The question: at which pressure does the density of ReAsF (P-6m2) reach 10.72 g/cm³, within 0.01 g/cm³? Calculations with PBE+D3(BJ) in VASP 6.6.1 answer it. Only the settings 0, 0.5, 1 and 1.5 GPa are open to us.

The first run, at 0 GPa, gives 10.58 g/cm³.

At this point the value is too low. A known fact helps here: pressure raises the density. It points the search toward 0.5 GPa. The value for 0.5 GPa is 10.65 g/cm³.

A straight line through the last two runs reaches the target at about 1.00 GPa. The nearest available setting is 1 GPa. It gives 10.72 g/cm³.

That result is close enough to the target of 10.72 g/cm³. The search stops here.